## Locating a crystal with a specified Young's modulus among crystals that contain gallium

To find a crystal among 14 crystals that contain gallium with a Young's modulus of 51 GPa, within 10 GPa, the candidates were calculated one by one with MACE-MPA-0, using MACE 0.3.16.

For each candidate, the volume per atom from earlier calculations is collected in the table below.

| candidate | volume per atom (Å³) |
|---|---|
| GaAuBi2 (P4/mmm) | 25.158 |
| La2MnGa6 (Fm-3m) | 20.309 |
| Ga2In2SbAsP2 (Pmm2) | 26.532 |
| Ga3InB4O12 (R32) | 9.757 |
| AlGaO3 (R32) | 9.334 |
| Ga5AsP2N2 (Cm) | 17.406 |
| GaBPN (P3m1) | 12.168 |
| ScAlGa2N4 (P2/m) | 9.922 |
| Ga3As2P (Imm2) | 22.636 |
| GaAu2Sn2Sb (P-4m2) | 24.970 |
| YSc3Ga3In2As9 (P31m) | 21.366 |
| GaTlAsP (Ima2) | 25.647 |
| Li3AlGaInO6 (Cm) | 9.673 |
| ScTaGa2Pt2 (Pmc2_1) | 16.617 |

Among crystals that contain gallium, earlier results had shown that a larger volume per atom was mostly accompanied by a lower Young's modulus. I used this to choose the next candidate. The calculation for ScAlGa2N4, the first candidate, gave 261 GPa. To bring the value down, the search moved to a larger volume per atom: GaTlAsP, with 25.647 Å³, gave 54 GPa. This was the crystal that had been sought, and the search ended there.